Question: which of 10 crystals of space group Cm reaches a minimum direct gap of 1.29 eV, within 0.05 eV? I compute candidates one by one using PBE+D3(BJ) in GPAW. The mean atomic mass is already known for each candidate, as listed below.

```
candidate	mean atomic mass (u)
VInN2Cl2	44.11
Sn3Se5S	87.01
Bi6Te4Se3S2	137.69
BiSb3Te3Se3	119.40
AlInSe3	75.74
Mo3Te2S4	74.59
GaCuBr2Cl2	60.66
ScB7N8	14.54
MgSn5O6	59.49
Sb2AsPS6	54.18
```

Within crystals of space group Cm, earlier results link a higher mean atomic mass to a smaller minimum direct gap in most cases. I let this steer the search. I start with Sb2AsPS6, which gives 1.46 eV. Too high. I pick GaCuBr2Cl2, with a higher mean atomic mass of 60.66 u, and get 0.63 eV. Too low. I pick MgSn5O6, with a lower mean atomic mass of 59.49 u, and get 1.26 eV. That puts it within the tolerance of the target, so this is the crystal sought, found after three runs.